## Tuning NbH (I4/mmm) to a chosen maximum zone-centre phonon frequency without LO shift by varying the biaxial strain in the (001) plane

Our aim is a maximum zone-centre phonon frequency without LO shift of 1491 cm⁻¹ for NbH (I4/mmm), within 20 cm⁻¹. The setting to vary is the biaxial strain in the (001) plane, and each run is a PBEsol calculation in VASP. Runs can be done at -1.5, -0.75, +0.75 and +1.5 %, but not at any setting in between or beyond.

The search begins at +0.75 %, with a result of 1738 cm⁻¹. We are above the target, and with only one run we cannot say which way to go. Trying +1.5 % gives 1800 cm⁻¹. A straight line through the last two runs reaches the target at about -2.24 %. The nearest available setting is -1.5 %, which gives 1487 cm⁻¹. This lies within the tolerance, and we stop here after three runs.